The aim is to find which of 10 crystals with the cubic perovskite structure that contain sulfur has a formation energy of -0.5318 eV/atom, within 0.0400 eV/atom. The formation energy is calculated with PBEsol in VASP, one candidate at a time. The volume per atom of each candidate is already known from earlier calculations and is listed in the table below.

```
candidate  volume per atom (Å³)
YMnS3                    18.471
YTiS3                    19.623
VPbS3                    19.447
NdFeS3                   18.099
YFeS3                    17.733
LaAlS3                   19.746
SrHfS3                   23.706
LaFeS3                   18.289
PrCrS3                   18.782
ScFeS3                   17.210
```

The search is guided by a trend seen in earlier results for crystals with the cubic perovskite structure that contain sulfur, where a larger volume per atom mostly comes with a lower formation energy.

Starting with YFeS3, we obtain -0.8513 eV/atom. To raise the value toward the target, we move to a smaller volume per atom with ScFeS3, whose volume per atom is 17.210 Å³. Its result is -0.5039 eV/atom. This is the crystal the search was looking for, so no further candidates need to be checked.